# Target density within crystals that contain fluorine

Which of 15 crystals that contain fluorine has a density of 2.37 g/cm³ within 0.10 g/cm³? Density is calculated one candidate at a time with PBEsol in the unnamed plane-wave code.

Already known mean atomic mass per candidate:

| candidate | mean atomic mass (u) |
|---|---|
| NiAuF6 (P3) | 46 |
| CsRbBi2F8 (P2/m) | 66 |
| CuBiF4 (Cmmm) | 58 |
| TiCuF6 (P-1) | 28 |
| LiBF4 (Cmcm) | 16 |
| FeTeO4F (C2/c) | 38 |
| Cs3Mn2CrF12 (Amm2) | 44 |
| ZrTaF6 (Fm-3m) | 48 |
| CsK3F4 (Pm-3m) | 41 |
| LaSc2F9 (Cmmm) | 33 |
| Cs2NaCoF6 (R-3m) | 46 |
| TiTl2F6 (P-3m1) | 63 |
| Cr2F5 (C2/c) | 28 |
| MgF2 (fluorite) | 21 |
| Sr2CaMgF8 (I4/mmm) | 33 |

For crystals that contain fluorine, earlier results link a higher mean atomic mass mostly to a higher density. The choice of candidates follows this.

The first candidate, TiTl2F6, gives 6.57 g/cm³. The result is too high, which points to a lower mean atomic mass. The next candidate is therefore LiBF4, with a mean atomic mass of 16 u, and it gives 2.36 g/cm³. Match found after two runs: this crystal meets 2.37 g/cm³ within tolerance.